**Setting the band gap of Mn2P2O7 (C2/m) by biaxial strain in the (100) plane**

Sought here is the biaxial strain in the (100) plane at which Mn2P2O7 (C2/m) attains a band gap of 1.664 eV, within 0.006 eV, as calculated with PBE in VASP. All calculations use structures relaxed beforehand with LDA. Only the following settings are available for the runs: -1, -0.5, 0, +0.5 and +1 %.

Starting at 0 %, the calculation yields 1.620 eV.

Since the value is too low and the direction is not yet known, a second run follows at +0.5 %, giving 1.647 eV.

The last two runs, joined by a straight line, point to about +0.81 %. Taking the nearest setting, +1 %, gives 1.675 eV.

The search ends without a match. Between +0.5 % and +1 %, which are neighbours among the available settings, the target of 1.664 eV is bracketed, yet both results miss the tolerance. The nearer one belongs to +1 % (1.675 eV), and linear interpolation puts the target at about +0.80 %.